To find a crystal with a minimum direct gap of 4.310 eV, within 0.200 eV, among 13 crystals that contain zirconium, the candidates are calculated successively with r2SCAN in GPAW. The volume per atom of each candidate is known from earlier calculations and is listed below.

```
candidate      structure  volume per atom (Å³)
SrZr2PbO6         P4/mmm                 14.25
SrZrO3              P4mm                 14.24
Zr2TiPb3O9            Pm                 14.05
Mg2ZrSnO6          Fm-3m                 12.99
SrZr2PbO6           Cmmm                 14.01
Zr2Al2O7            C2/m                 12.68
ZrTeO       half-Heusler                 21.39
Zr2HfTiS8           C2/m                 22.60
Zr3HfS8            P-43m                 20.58
ZrSnSe2S2             Cm                 25.51
Ba2ZrO4           I4/mmm                 17.01
ZrGe2S2O4             P1                 17.49
ZrHfO4             I-4m2                 14.15
```

Previous results for crystals that contain zirconium indicate that the minimum direct gap is mostly smaller where the volume per atom is larger. This relation informs the selection. The first calculation, for Zr3HfS8, gives a minimum direct gap of 1.281 eV. Being too low, this value points to a crystal with a smaller volume per atom. Zr2Al2O7, with 12.68 Å³, is calculated next and gives 4.123 eV. This crystal is therefore the one sought, and the search ends.